Searching crystals of space group Pmn2_1 for a target Young's modulus

We have 10 crystals of space group Pmn2_1 and want the one whose Young's modulus is 47.9 GPa, within 9.0 GPa. Each candidate gets its own PBE calculation in the unnamed plane-wave code, one after another.

The earlier calculations give us the volume per atom of every candidate, as the table shows:

| candidate | volume per atom (Å³) |
|---|---|
| PbSO4 | 15.81 |
| CuInS2 | 22.00 |
| OsSbP | 18.34 |
| HfTiNi2Sn2 | 18.38 |
| MgAu2SiS4 | 23.39 |
| MgCu2SiS4 | 19.06 |
| ZrHfCN | 12.42 |
| MgAg2SiS4 | 22.10 |
| FeTeS | 17.38 |
| TiWO5 | 13.54 |

We lean on earlier results for crystals of space group Pmn2_1 here, which show that those with a larger volume per atom mostly have a lower Young's modulus. The first candidate is MgCu2SiS4, with a Young's modulus of 76.8 GPa. The value lies above the target. A crystal with a larger volume per atom should help, so CuInS2 (22.00 Å³) is next, giving 61.5 GPa. The result is too high, so a crystal with a larger volume per atom comes next: MgAg2SiS4, with a volume per atom of 22.10 Å³. It gives 47.4 GPa. With that result, close to 47.9 GPa, this crystal is the one the search was looking for.